The aim here is to identify, among 14 films that contain iron, a crystal whose surface energy equals 2.01 J/m² within 0.08 J/m². Candidates are calculated one after another with PBEsol in VASP. For each candidate, the mean nearest-neighbour distance has been determined in earlier calculations. These values are collected below.

```json
[
  {"candidate": "FeNi2Pt(110)", "crystal structure": "Imma", "film": "4.2 Å", "mean nearest-neighbour distance (Å)": 2.445},
  {"candidate": "Al2FeIr(110)", "crystal structure": "Heusler", "film": "4.1 Å", "mean nearest-neighbour distance (Å)": 2.570},
  {"candidate": "FeNiB(110)", "crystal structure": "Fmmm", "film": "5.3 Å", "mean nearest-neighbour distance (Å)": 2.037},
  {"candidate": "FeSn2(101)", "crystal structure": "I4/mcm", "film": "10.2 Å", "mean nearest-neighbour distance (Å)": 2.591},
  {"candidate": "FeCo2Pt3(110)", "crystal structure": "P4/mmm", "film": "7.5 Å", "mean nearest-neighbour distance (Å)": 2.546},
  {"candidate": "FeTe2(001)", "crystal structure": "Pnnm", "film": "3.8 Å", "mean nearest-neighbour distance (Å)": 2.388},
  {"candidate": "FeB(001)", "crystal structure": "Cmcm", "film": "7.4 Å", "mean nearest-neighbour distance (Å)": 1.932},
  {"candidate": "KFe2As2(101)", "crystal structure": "I4/mmm", "film": "3.6 Å", "mean nearest-neighbour distance (Å)": 2.509},
  {"candidate": "MnFe2(001)", "crystal structure": "Fmmm", "film": "17.8 Å", "mean nearest-neighbour distance (Å)": 2.387},
  {"candidate": "FeNi2(110)", "crystal structure": "Pmmm", "film": "6.0 Å", "mean nearest-neighbour distance (Å)": 2.428},
  {"candidate": "Zr2Fe(101)", "crystal structure": "I4/mcm", "film": "4.2 Å", "mean nearest-neighbour distance (Å)": 2.427},
  {"candidate": "Tl2FeGeTe4(100)", "crystal structure": "I-42m", "film": "4.1 Å", "mean nearest-neighbour distance (Å)": 2.797},
  {"candidate": "FeNiPt2(110)", "crystal structure": "Pmmm", "film": "4.3 Å", "mean nearest-neighbour distance (Å)": 2.544},
  {"candidate": "Fe2RuPb(110)", "crystal structure": "Heusler", "film": "8.7 Å", "mean nearest-neighbour distance (Å)": 2.504}
]
```

For films that contain iron, earlier results suggest that a larger mean nearest-neighbour distance usually accompanies a lower surface energy, and the candidates are chosen with this in mind.

The search begins with KFe2As2(101), whose surface energy is calculated to be 1.01 J/m².

Since the value falls short of the target, the next candidate should have a smaller mean nearest-neighbour distance. The choice falls on MnFe2(001) (2.387 Å), which gives 2.91 J/m².

Drawing a straight line through the two most recent results, the target corresponds to a mean nearest-neighbour distance of approximately 2.445 Å. The closest remaining candidate is FeNi2Pt(110), at 2.445 Å, which gives 2.08 J/m².

This crystal thus satisfies the criterion, and the search ends here.